**Crystals that contain hafnium screened by volume per atom**

The question was which of 16 crystals that contain hafnium had a volume per atom of 9.9 Å³, within 0.4 Å³. It was answered by LDA calculations in SIESTA 5.4.2, one candidate after another.

The mean atomic mass of every candidate was already known and is listed below.

| candidate | structure | mean atomic mass (u) |
|---|---|---|
| HfIN | R-3m | 106.5 |
| ZrHf2Ti3Al2Ni | Pm | 78.3 |
| HfTi7N8 | P2/m | 39.1 |
| Hf3TiC4 | Cmmm | 78.9 |
| SrHfAl2O6 | P4/mmm | 41.6 |
| Hf2NO | R-3m | 96.7 |
| HfAu | P4/nmm | 187.7 |
| Hf2SiO | R-3m | 100.3 |
| HfTiW2Mo2 | Imm2 | 131.0 |
| HfInIrRu | F-43m | 146.7 |
| Hf3Ta3Ge2C4 | P3m1 | 106.0 |
| Hf2Nb2MoC5 | R-3m | 69.9 |
| Sr2HfRuO6 | P4/mcc | 55.1 |
| Zr3Hf2O10 | R-3m | 52.7 |
| HfTa | R-3m | 179.7 |
| HfTeSe | R3m | 128.4 |

For crystals that contain hafnium, earlier results indicated that the volume per atom is mostly larger where the mean atomic mass is higher. This was used to pick candidates.

The first candidate was HfTa, with a volume per atom of 19.0 Å³.

Since the value was too high, Hf3TiC4 was calculated next, as its mean atomic mass of 78.9 u was lower. The result was 11.5 Å³.

A straight line through the last two results put the target at a mean atomic mass of about 57.4 u. Of the crystals left, Sr2HfRuO6 came nearest (55.1 u), and it gave 12.3 Å³.

Contrary to the rule of thumb, Sr2HfRuO6 took the value further from the target. The mean atomic mass alone did not decide the outcome, and the search went on. To bring the value down, a lower mean atomic mass was needed. HfTi7N8, with a mean atomic mass of 39.1 u, came next and gave 9.4 Å³.

From the last two results, a straight line pointed to a mean atomic mass of about 41.9 u. The remaining crystal closest to this was SrHfAl2O6, with 41.6 u. Its result was 9.6 Å³.

The search ended here, since this crystal was the one being looked for.